The aim is to find the pressure at which AgIrW2 (Pmm2) has a lattice parameter a of 2.734 Å, to within 0.002 Å. The runs use MACE-MPA-0 in MACE. The available settings are 0, 3, 6 and 12 GPa, and no others.

We start at 0 GPa and get 2.753 Å.
So far the result is too high. We know that pressure usually shortens the lattice parameters. That points to 3 GPa, which gives 2.744 Å.
A linear estimate from the last two points puts the target near 6.3 GPa. We run the closest available setting, 6 GPa, and get 2.735 Å.
Good enough. The search is finished.